Using PBEsol+D3(BJ) in VASP, we calculate the volume per atom of 12 crystals that contain oxygen one after the other until one reaches 18.4 Å³ within 0.3 Å³. Before any calculation, we have the mean atomic mass of every candidate, as follows.

```
candidate         structure  mean atomic mass (u)
GdO             zinc blende                 86.62
BPO4                    I-4                 17.63
SnO2               fluorite                 50.24
SrZrO3     cubic perovskite                 45.37
HfO2                   Pnma                 70.16
LuIO                 P4/nmm                105.96
PbHNO4                   P1                 40.89
CoO             zinc blende                 37.47
BaTiO3                   P1                 46.64
Al2O3                 P-6m2                 20.39
BaTiO3                  R3m                 46.64
MnO2                  P-3m1                 28.98
```

For crystals that contain oxygen, previous results indicate that mean atomic mass and volume per atom mostly rise together, so that a higher mean atomic mass points to a larger volume per atom. This serves as a guide in the search.

We begin with BaTiO3 (R3m), which gives 12.5 Å³. Too low a value calls for a higher mean atomic mass. With 86.62 u, GdO fits, and its calculation yields 18.2 Å³. This is the crystal the search looks for, and the search ends after two runs.